Using SIESTA 5.4.2 with PBEsol, I determine which of 13 crystals of space group C2/m has a mean nearest-neighbour distance of 2.439 Å, to within 0.030 Å, by calculating one candidate after another.

I use the known mean atomic mass of each candidate, given in this table:

| candidate | mean atomic mass (u) |
|---|---|
| Pt6WMo2 | 172 |
| Bi4PIO4 | 106 |
| Ga2In2SiO8 | 40 |
| Ta2NbAlCo8 | 79 |
| AgNbO3 | 50 |
| SnPb4S5 | 111 |
| NiRuMo | 85 |
| NiCu2 | 62 |
| Zr6B5C | 51 |
| TaNbV2Se8 | 84 |
| Li4MgGeO4 | 19 |
| Ca2MgC3N6 | 19 |
| ScAlCu2O4 | 33 |

Earlier results for crystals of space group C2/m show that those with a higher mean atomic mass mostly have a larger mean nearest-neighbour distance. I use this to guide the choice of the next candidate. I start with NiRuMo. Its mean nearest-neighbour distance comes out as 2.555 Å. Too high. The next candidate has a lower mean atomic mass: Ta2NbAlCo8 (79 u). The result is 2.459 Å. This is the crystal sought. The search is complete.